# ScZnInO4 (R3m): minimum direct gap controlled by biaxial strain in the (0001) plane

The minimum direct gap of ScZnInO4 (R3m) is to be brought to 1.682 eV, within 0.004 eV, by varying the biaxial strain in the (0001) plane. Each run is a rev-vdW-DF2 calculation in CP2K. Runs are possible only at the following settings: 0, +0.5, +1 and +1.5 %.

At 0 % the first run gives 1.691 eV.

An extreme setting was tried first, and its value is too high. The search therefore moves to the remaining side, starting with +0.5 %, which yields 1.680 eV.

That is within the tolerance. The search stops here, after two runs.